## Iodine-doped crystals: screening for a target substitution energy

This entry records a search among 10 iodine-doped crystals for one with a substitution energy of 2.5 eV, to within 0.1 eV. Candidates are calculated one after another using PBE in Quantum ESPRESSO 7.5. The table below lists the distance to the site's neighbours of the candidates, taken from previous calculations.

```
candidate  crystal structure                                                               defect  mean distance to neighbours (Å)
Co9S8                  Fm-3m                                            I-doped, cell of 34 atoms                             2.36
TiS2                       –                                     I-doped, sheet, cell of 36 atoms                             2.93
PdSe2                   Pa-3                                            I-doped, cell of 24 atoms                             2.84
Mg2TeSe                P-4m2                                            I-doped, cell of 32 atoms                             3.00
RuTe2                   Pa-3                                            I-doped, cell of 24 atoms                             2.79
Cd4TeSe3                P3m1  I-doped, +2.4% biaxial strain in the (0001) plane, cell of 32 atoms                             3.10
Zn4TeS3                P-43m                                            I-doped, cell of 32 atoms                             2.81
Li2Se           antifluorite                                            I-doped, cell of 48 atoms                             2.92
BaCd2TeC                P3m1                                            I-doped, cell of 30 atoms                             3.47
CdHgS2                   R3m                                            I-doped, cell of 28 atoms                             3.06
```

In earlier work on iodine-doped crystals, crystals with a larger distance to the site's neighbours have mostly shown a lower substitution energy. The next candidate is chosen with this in mind. For I-doped TiS2, the first candidate, the calculation gave 0.1 eV. The result falls short of the target. The next candidate is therefore I-doped Co9S8, whose distance to the site's neighbours is smaller at 2.36 Å. Its result was 2.5 eV. The result matches the target of 2.5 eV, so this is the crystal that was looked for. The search took two runs.